The question is at which biaxial strain in its plane the maximum zone-centre phonon frequency without LO shift of GeS2 (single layer) reaches 404.0 cm⁻¹, within 0.6 cm⁻¹. I answered it with calculations using SevenNet-l3i5 in SevenNet. Keep in mind that calculations could only be done for -0.8, 0, +0.8 and +1.6 %.

A first run at -0.8 % yields 415.3 cm⁻¹.

With the first run at the end of the range already too high, the search could only move one way. Running +0.8 % gave 407.4 cm⁻¹.

A straight line through the last two runs reaches the target at about +1.49 %. The nearest available setting is +1.6 %, which gives 403.6 cm⁻¹.

That is within tolerance of the target, so the search stops here.

All runs in one place, in the order they were done:

```json
[
  {"strain (%)": -0.8, "max. phonon at Γ, no LO shift (cm⁻¹)": 415.3},
  {"strain (%)": 0.8, "max. phonon at Γ, no LO shift (cm⁻¹)": 407.4},
  {"strain (%)": 1.6, "max. phonon at Γ, no LO shift (cm⁻¹)": 403.6}
]
```